This exercise looks for an ionisation energy of 5.43 eV, within 0.03 eV, among 12 films that contain indium. Candidates are run one after the other with optB88-vdW in SIESTA 5.4.2. The crystal structures were relaxed with PBEsol before these calculations.

Earlier calculations give the band gap for every candidate. These values are collected in the following table.

```
candidate         crystal structure   film  band gap (eV)
AlIn2As3(100)                 I-4m2  4.2 Å           1.63
InN(110)                zinc blende  8.8 Å           0.49
AlIn2Sb2N(11-20)               P3m1  8.3 Å           0.25
InAgO2(11-20)                  R-3m  9.9 Å           0.51
GaIn2P3(11-20)                 P3m1  4.1 Å           1.82
InBiS3(010)                  P2_1/m  7.7 Å           1.75
GaIn2As3(100)                 I-4m2  6.3 Å           0.34
GaIn4P5(100)                   Imm2  8.2 Å           1.31
GaIn3N4(010)                     Cm  3.4 Å           1.36
AlInO3(11-20)                   R3c  5.2 Å           1.67
GaInSbAs(11-20)                P3m1  8.6 Å           1.08
Ga2InAs3(11-20)                P3m1  4.1 Å           1.62
```

The search is guided by earlier results for films that contain indium: where the band gap is larger, the ionisation energy is mostly higher too. For AlIn2As3(100), the first candidate, the calculation gives 5.21 eV. This is too low, so the next candidate has a larger band gap: GaIn2P3(11-20), with 1.82 eV. It gives 5.44 eV. This crystal meets the target of 5.43 eV, and the search stops here.